A target band gap among crystals that contain tin

Which of 11 crystals that contain tin has a band gap of 1.86 eV, within 0.10 eV? The band gap is calculated with PBEsol in CP2K, one candidate at a time. A separate method, r2SCAN, was used to relax the structures first. Each candidate comes with a known mean atomic mass:

| candidate | mean atomic mass (u) |
|---|---|
| Nb2SnO6 (P-3m1) | 44.5 |
| Cu2AgSn3 (R-3c) | 98.5 |
| Sr2SnPbO6 (P4/mmm) | 59.7 |
| MnRu5Sn6 (C2/m) | 106.0 |
| Ge3SnO8 (Immm) | 38.7 |
| Ni2Cu3Ag4Sn3 (P3m1) | 91.3 |
| Ca2TiSnO6 (Fm-3m) | 34.3 |
| Ag7Au2Sn3 (Amm2) | 125.4 |
| Zn2SiSnO6 (P2_1/c) | 37.4 |
| BaZrHfSnO6 (I-4) | 62.2 |
| CuAg5Sn6 (R-3) | 109.6 |

In earlier results for crystals that contain tin, those with a higher mean atomic mass mostly had a smaller band gap. This rule shapes which candidate comes next.

The first candidate is Nb2SnO6. Its band gap comes out at 1.15 eV.

The result falls short. We turn to a crystal with a lower mean atomic mass: Ca2TiSnO6, at 34.3 u. Its result is 3.11 eV.

The last two results define a straight line. It reaches the target at a mean atomic mass of roughly 40.8 u. Ge3SnO8, at 38.7 u, is the nearest candidate left, and it gives 1.18 eV.

The result is too low. The next pick is Zn2SiSnO6, with a lower mean atomic mass of 37.4 u. It returns 2.08 eV.

What the search needed was a crystal with a mean atomic mass between 37.4 u and 38.7 u. Both the results so far and the rule guiding the search point to that range. Among the candidates not yet tried, none lies inside it. Zn2SiSnO6 came nearest, with 2.08 eV.